Using the unnamed code with PBEsol, runs at several values of the pressure are made until the lattice parameter c of NbGa3 (I4/mmm) is within 0.01 Å of 8.40 Å. Runs are available only at the following settings: 0, 5, 10 and 15 GPa.

The search starts at 0 GPa, which gives 8.68 Å. At this point the value is too high. We know that pressure usually shortens the lattice parameters. Following that, the next choice is 10 GPa, and the result is 8.48 Å. Drawing a straight line through the last two results puts the target near 14.0 GPa. The closest setting on offer is 15 GPa, and it gives 8.40 Å. This is close enough to 8.40 Å, so no further runs are needed.

For reference, here are all the runs described above, in the order they were carried out.

```
pressure (GPa)  c (Å)
0                8.68
10               8.48
15               8.40
```